### Tuning the mean nearest-neighbour distance of La2SO6 (C2/c) by thickness of a film with (001) faces

We searched for the thickness of a film with (001) faces that brings the mean nearest-neighbour distance of La2SO6 (C2/c) to 1.861 Å within 0.003 Å, calculating each setting with PBE in VASP. Calculations are available only at 4, 8.1, 12.1 and 16.1 Å, so the answer is limited to these settings.

We started at 16.1 Å, which gives 1.868 Å.

With the first run at an extreme setting giving too high a value, there was only one way to go, and 12.1 Å was run next, giving 1.860 Å.

That is close enough to the target, 1.861 Å, and the search stops here after two runs.